# Search for a specified mean nearest-neighbour distance among crystals of space group P6/mmm

Which of 12 crystals of space group P6/mmm has a mean nearest-neighbour distance of 2.74 Å, to within 0.04 Å? To answer this, the mean nearest-neighbour distance is calculated for individual candidates in turn, using SCAN in VASP 6.6.1. The mean atomic masses of the candidates are known beforehand and are tabulated below.

<table>
<tr><th>candidate</th><th>mean atomic mass (u)</th></tr>
<tr><td>Nb</td><td>93</td></tr>
<tr><td>SnSb</td><td>120</td></tr>
<tr><td>Ta</td><td>181</td></tr>
<tr><td>LaPd5</td><td>112</td></tr>
<tr><td>SrGa2Ag3</td><td>92</td></tr>
<tr><td>VB2</td><td>24</td></tr>
<tr><td>TaB2</td><td>68</td></tr>
<tr><td>NbB2</td><td>38</td></tr>
<tr><td>TiB2</td><td>23</td></tr>
<tr><td>LiCu5</td><td>54</td></tr>
<tr><td>Zr</td><td>91</td></tr>
<tr><td>TaC2</td><td>68</td></tr>
</table>

Earlier results for crystals of space group P6/mmm show that those with a higher mean atomic mass mostly have a larger mean nearest-neighbour distance. This guides the choice of the next candidate. A first calculation, for VB2, gives 1.91 Å. To raise the result, the next crystal has a higher mean atomic mass: LaPd5, at 112 u. Its calculation gives 2.75 Å. This is the crystal that was sought, and the search ends.